**Finding the share of Ag replaced by Na that gives LiAg3O2 (Ibam) the wanted density**

Using Quantum ESPRESSO with PBE, I searched for the share of Ag replaced by Na at which the density of LiAg3O2 (Ibam) comes to 5.253 g/cm³, within 0.200 g/cm³. The settings we could run are 0, 33.3, 66.7, 83.3 and 100 %. Nothing in between was computed.

First run at 66.7 %: 3.478 g/cm³.

That's too low, and one run doesn't show which way to go, so the next is at 33.3 %. It gives 5.185 g/cm³. Good enough. The search ends here, after two runs in total.